## Finding the share of Hf replaced by Zr at which Hf3Sn3N8 (R-3m) reaches a target formation energy

This section determines which share of Hf replaced by Zr brings the formation energy of Hf3Sn3N8 (R-3m) to −0.63 eV/atom within 0.01 eV/atom, using PBE in CP2K. Calculations are available only at 0, 33.3, 66.7 and 100 %.

The search starts at 100 %, where the result is −0.55 eV/atom.

A value that is too high at the extreme setting of the range leaves only one direction open. The search continued with 66.7 % and obtained −0.59 eV/atom.

A straight line through the previous two results crosses the target at about 33 %. Taking the nearest available setting, 33.3 %, yields −0.63 eV/atom.

The result is close enough to −0.63 eV/atom to lie within the tolerance, so the search stops here.